I looked for a crystal among 8 crystals of space group R3m with a Young's modulus of 132.4 GPa, within 3.0 GPa, calculating the Young's modulus for one candidate at a time with PET-OMat-S in UPET. The table below gives the mean nearest-neighbour distance of every candidate, taken from earlier calculations.

| candidate | mean nearest-neighbour distance (Å) |
|---|---|
| MgZn3CdTe5 | 2.709 |
| InAu2BiSb2 | 2.898 |
| AlBSb2 | 2.409 |
| NiSnAs2 | 2.414 |
| CaFe4HgO8 | 2.019 |
| Al3Ga2Sb3As2 | 2.577 |
| MgCu3HgS5 | 2.312 |
| Mg2AsBr | 2.584 |

Among crystals of space group R3m, a larger mean nearest-neighbour distance has mostly gone with a lower Young's modulus in earlier results, and I chose candidates accordingly.

For the first candidate, AlBSb2, the calculation gives 91.8 GPa. The value is below the target. Moving to a smaller mean nearest-neighbour distance, I calculated CaFe4HgO8, whose mean nearest-neighbour distance is 2.019 Å, and found 132.8 GPa. This crystal is therefore the one I was looking for.